Calculations with rev-vdW-DF2 in VASP are used to identify, among 10 aluminium-doped crystals, a crystal with a substitution energy of 2.04 eV, within 0.10 eV. Candidates are taken one at a time. For each candidate, the change in volume per atom has been determined in earlier calculations:

| candidate | crystal structure | defect | change in volume (%) |
|---|---|---|---|
| PtSnSe4 | P-3m1 | Al-doped, cell of 24 atoms | -3.41 |
| CrSiTe3 | R-3 | Al-doped, cell of 30 atoms | -1.68 |
| ZnPb2O3 | P4mm | Al-doped, cell of 24 atoms | -0.96 |
| GeSe2 | CdI2 type | Al-doped, cell of 27 atoms | -0.64 |
| Pt3TeSe5 | P3m1 | Al-doped, cell of 36 atoms | 0.48 |
| NbWTe4 | P-6m2 | Al-doped, cell of 24 atoms | 1.34 |
| PtSe2 | CdI2 type | Al-doped, cell of 27 atoms | 1.21 |
| SnPbTe2 | Amm2 | Al-doped, cell of 24 atoms | -1.24 |
| VMoS4 | P-6m2 | Al-doped, cell of 24 atoms | 1.63 |
| TaWTe2Se2 | P-6m2 | Al-doped, cell of 24 atoms | 1.00 |

For aluminium-doped crystals, a larger change in volume per atom has in earlier results usually been accompanied by a higher substitution energy. The next candidate was selected accordingly.

Al-doped CrSiTe3 is calculated first and gives -0.10 eV. This result is too low, so a crystal with a larger change in volume per atom is taken next: Al-doped Pt3TeSe5, with 0.48 %. It gives -1.32 eV. The calculation for Al-doped Pt3TeSe5 moved the result away from the target, in contradiction to the rule of thumb. The change in volume per atom alone does not decide the outcome, and further candidates are calculated. To raise the result, a candidate with a larger change in volume per atom is selected: Al-doped VMoS4 (1.63 %), giving 2.20 eV. By a straight line through the last two points, the target corresponds to a change in volume per atom of about 1.58 %. Al-doped NbWTe4, with 1.34 %, is the closest of the remaining crystals and gives 1.99 eV. As the result lies within the tolerance, the search ended with this crystal.